The question is at which biaxial strain in the (001) plane the minimum direct gap of In5AsP4 (I-4m2) reaches 0.665 eV, within 0.009 eV. I approached it with r2SCAN calculations in VASP 6.6.1. The available settings are limited to -1.5, -0.75, 0, +0.75 and +1.5 %, so the answer has to be taken from among these.

At 0 %, the calculation gives 0.815 eV.

The value is above the target. Since one point does not indicate the direction, I tried +1.5 % next, which gave 0.662 eV.

This agrees with 0.665 eV within the tolerance, so no further runs are needed.

An interpolation between the runs places 0.665 eV itself near +1.471 %.